Calculations with PBEsol in VASP, made for one candidate at a time, are to find which of 11 crystals that contain titanium has a formation energy of -0.462 eV/atom, within 0.100 eV/atom. The following table gives the known mean atomic mass of every candidate.

```
candidate,structure,mean atomic mass (u)
ZrTiO4,Cmmm,33.8
MgZrTiO5,Amm2,30.4
Ti2V3Ge3,P6_3/mcm,58.3
HfTiGe2,Pmmn,92.9
TiTaV2O8,Cm,38.2
LaSc2TiO6,P-3m1,37.3
TiTa2NbCo8,P3m1,81.2
Ti2VSi2,P4/mbm,40.6
Zr2TiNbO8,C222,37.6
EuTi2PbO6,P4/mmm,55.1
Ti4PdPt3Si4,P-43m,83.0
```

For crystals that contain titanium, previous results indicate that the formation energy is mostly higher where the mean atomic mass is higher. The search uses this to select candidates.

The search starts with Ti4PdPt3Si4, which gives -0.917 eV/atom. The value falls short of the target, so the search moves to a higher mean atomic mass, taking HfTiGe2 (92.9 u). Its result is -0.538 eV/atom. The value matches -0.462 eV/atom within the tolerance, so this is the crystal sought.